Searching crystals of two elements for a chosen volume per atom

This search goes through 12 crystals of two elements, calculating one volume per atom at a time with r2SCAN in ABINIT, until one comes within 0.6 Å³ of 20.3 Å³. Here are the candidates with their mean atomic mass, which is known in advance.

| candidate | structure | mean atomic mass (u) |
|---|---|---|
| LiO | P4/mmm | 11.47 |
| MgB2 | P6/mmm | 15.31 |
| HfS2 | CdI2 type | 80.87 |
| NbRu | P4/mmm | 96.99 |
| RbAu | CsCl type | 141.22 |
| Be2C | antifluorite | 10.01 |
| WC | WC type | 97.93 |
| PbO | P4/nmm | 111.60 |
| Al2Cu | P4/mmm | 39.17 |
| NbRu | Cmmm | 96.99 |
| NbB2 | P6/mmm | 38.18 |
| Ta2C | CdI2 type | 124.64 |

In earlier results for crystals of two elements, the mean atomic mass and the volume per atom mostly rise together, so a higher mean atomic mass points to a larger volume per atom. This guides the choice.

For MgB2, the first candidate, the calculated volume per atom is 9.5 Å³. The value lies below the target. We therefore choose a crystal with a higher mean atomic mass, namely HfS2 (80.87 u), which gives 23.2 Å³. The value lies above the target. We therefore choose a crystal with a lower mean atomic mass, namely Al2Cu (39.17 u), which gives 15.9 Å³. The search ends without finding the crystal. As the rule guiding the search and the results so far suggest, its mean atomic mass should be between 39.17 u and 80.87 u. No candidate that has not yet been tried lies in this interval. Of the crystals computed, HfS2 gave the closest value, 23.2 Å³.